Goal: a mean nearest-neighbour distance of 2.6577 Å for RhRu (C2/m), within 0.0020 Å, by adjusting the biaxial strain in the (100) plane. Calculations: PBE, VASP. I have -1.6, -0.8, 0, +0.8 and +1.6 % to choose from when setting up runs, and nothing in between.

I started at 0 %, which gives 2.6755 Å. The result so far is too high. Since stretching a crystal usually moves its atoms apart, I moved to -1.6 %, which gives 2.6384 Å. From a linear estimate over the last two runs, the target should be near -0.77 %. The nearest setting I can use is -0.8 %: 2.6577 Å. This lies within the tolerance, which ends the search after three runs.

The table below lists every run from this page in the order they were done.

| strain (%) | mean nearest-neighbour distance (Å) |
|---|---|
| 0 | 2.6755 |
| -1.6 | 2.6384 |
| -0.8 | 2.6577 |